# Selecting crystals of three elements by their longitudinal speed of sound: a worked example

The question is which of 10 crystals of three elements reaches a longitudinal speed of sound of 8.88 km/s, to within 0.20 km/s. Each candidate is calculated separately with MACE-MPA-0, using MACE.

The following table gives the mean nearest-neighbour distance of the candidates, taken from earlier calculations.

```
candidate  structure  mean nearest-neighbour distance (Å)
Hf3SnSe8          P2                                2.610
TiMnSb2        P-3m1                                2.739
WSiGe           Fmm2                                2.621
HfTiN2        P4/mmm                                2.200
Hf6GaPb         Pm-3                                2.815
TiCo2Ir       P4/mmm                                2.620
Nb3CN2         P-3m1                                2.217
TiSiO4         P-3m1                                1.699
ScGa5N6           Cm                                1.966
FeNi2Rh         P3m1                                2.545
```

To decide which candidate to try, we use what is known about crystals of three elements. Earlier results show that those with a larger mean nearest-neighbour distance mostly have a lower longitudinal speed of sound.

The first calculation is for Nb3CN2 and gives 7.42 km/s. This is too low, so the next candidate should have a smaller mean nearest-neighbour distance. We take TiSiO4, whose mean nearest-neighbour distance is 1.699 Å. It gives 8.82 km/s. This result is within the tolerance, so this is the crystal being sought.